We look for a crystal with a minimum optical phonon frequency of 87.73 cm⁻¹, give or take 5.00 cm⁻¹, among 9 crystals of space group R3c. The minimum optical phonon frequency is computed for one candidate after another, with SevenNet-0+D3(BJ) in SevenNet.

For each candidate, the volume per atom from earlier calculations is as follows.

```
candidate  volume per atom (Å³)
LiNbS3                   18.847
ZrCdO3                   13.290
NaVS3                    19.549
AlGaO3                    9.185
NaSbS3                   22.632
MgTiO3                   10.290
NaNbS3                   21.627
LuAlO3                   10.057
NaTaS3                   21.121
```

In earlier results for crystals of space group R3c, the ones whose volume per atom is larger mostly have a minimum optical phonon frequency that is lower, so the volume per atom is a useful guide here.

1. First up is NaTaS3, with a minimum optical phonon frequency of 62.37 cm⁻¹.
2. That is too low, so a crystal with a smaller volume per atom is next: LiNbS3, whose volume per atom is 18.847 Å³. It gives 65.74 cm⁻¹.
3. Below the target. ZrCdO3 has a smaller volume per atom, 13.290 Å³, and gives 87.03 cm⁻¹.

This crystal meets the requirement, which finishes the search after three runs.